### Which of the crystals of space group P-43m has the mean nearest-neighbour distance we want

Which of 9 crystals of space group P-43m has a mean nearest-neighbour distance of 2.7272 Å, to within 0.0300 Å? To find out, the mean nearest-neighbour distance is calculated for one candidate at a time with PBE in VASP 6.6.1.

The candidates and their known values of mean atomic mass are these:

```
candidate	mean atomic mass (u)
V4Ni4Si3Pb	60.83
TaCu3Te4	110.25
Al4SbP3	40.33
Hf4Ni4SiGe3	99.56
Y2Mg3Bi4	120.74
B4SbP3	32.24
GaCuSi	53.78
Ga4SbP3	61.70
TiAl3N4	23.11
```

Among crystals of space group P-43m, a higher mean atomic mass has usually gone hand in hand with a larger mean nearest-neighbour distance. That pattern steers the search.

1. For Hf4Ni4SiGe3, the first crystal calculated, the mean nearest-neighbour distance is 2.5185 Å.
2. Too low, so we turn to a higher mean atomic mass, choosing Y2Mg3Bi4 (120.74 u), which gives 3.0105 Å.
3. A straight line through the last two points suggests a mean atomic mass near 108.54 u. Of those left, TaCu3Te4 (110.25 u) comes closest, and yields 2.6304 Å.

That brings the search to a close, empty-handed. Both the rule used to pick candidates and the results in hand indicate that the crystal sought would have a mean atomic mass in the range from 110.25 u to 120.74 u. There is, though, no candidate yet to be tried within that range. Across all three runs, the nearest figure was 2.6304 Å, for TaCu3Te4.